At which biaxial strain in the (110) plane does Cs2SnI6 (Fm-3m) attain a density of 4.46 g/cm³, within 0.01 g/cm³? The question was addressed by a series of PBE+D3 calculations in CP2K. Of all conceivable settings, runs are possible only at -1, -0.5, 0, +0.5 and +1 %.

The first setting tested was -1 %, giving 4.52 g/cm³. As the result is too high and stretching a crystal usually lowers its density, the search was moved accordingly. With 0 %, 4.46 g/cm³ was obtained. The required value of 4.46 g/cm³ is reproduced within the tolerance. No further settings were tried.